## Which share of Sn replaced by Ti brings SnO2 (Pa-3) to the wanted volume per atom?

We calculate the volume per atom of SnO2 (Pa-3) with PBEsol in VASP 6.6.1 at several values of the share of Sn replaced by Ti, and stop when it reaches 11.0 Å³ within 0.1 Å³. We restrict the search to 0, 25, 50, 75 and 100 %, since the setup allows runs at these settings only.

The first run, at 50 %, gives 10.3 Å³. Too low so far. To learn which way to go, we add a run at 100 %, which gives 9.5 Å³. By a linear estimate, the target lies at about 6 %. The run at 0 %, the nearest available setting, gives 11.2 Å³. The target lies between the results at 0 % and 50 %, so we run 25 % next, which lies between them. It gives 10.7 Å³. The results for the neighbouring settings 0 % and 25 % straddle 11.0 Å³, and neither is close enough. The search settles on 0 %, the closer of the two, with 11.2 Å³. A linear fit between them reaches the target at about 10 %.